The aim is an in-plane stress of 4.0 GPa for Sr2ZrNbO6 (I4/m), within 0.4 GPa, and the biaxial strain in the (100) plane needed for it is determined by calculation (CHGNet 0.3.0, the chgnet package). The choice of setting is confined to -2.4, -1.2, +1.2 and +2.4 %, as runs cannot be performed anywhere else.

A first run was made at +1.2 %, giving 2.1 GPa.

The value obtained so far is too low. Since more stretching needs more tensile stress, the next run is made with +2.4 %, which gives 3.9 GPa. The value is accepted, since it falls within the tolerance of the target. The search ends after two runs.